The task was to find the strain along a shortest lattice vector under uniaxial stress that brought the minimum direct gap of WMoS4 (single layer) to 1.732 eV, within 0.007 eV. Calculations were done with PBE in PySCF. Only the settings -1.5, -0.75, 0, +0.75 and +1.5 % were accessible to the calculations.

At 0 %, the first result was 1.747 eV. The value was above the target, and the direction was not yet known, so we tried -1.5 % next. This gave 1.800 eV. A straight line through the last two runs reached the target at about +0.42 %. The nearest available setting was +0.75 %, which gave 1.714 eV. The target of 1.732 eV fell between the results of two adjacent settings, 0 % and +0.75 %. Neither was within the tolerance, so the search found no setting. The closest result, 1.747 eV, came from 0 %. A linear estimate placed the target near +0.34 %.